Which biaxial strain in the (001) plane brings the density of SiGeSn2 (P-4m2) to a set value?

The task is to find the biaxial strain in the (001) plane at which SiGeSn2 (P-4m2) has a density of 5.007 g/cm³, within 0.005 g/cm³. Calculations with PBEsol in VASP 6.6.1 provide the answer. Only the settings -1, -0.5, 0, +0.5 and +1 % are available for runs.

At 0 %, the first calculation yields 5.062 g/cm³.

The current value is too high. From physics we know that stretching a crystal usually lowers its density, so +1 % is the sensible next choice. It yields 5.010 g/cm³. The value is within the tolerance, and the search ends after two runs.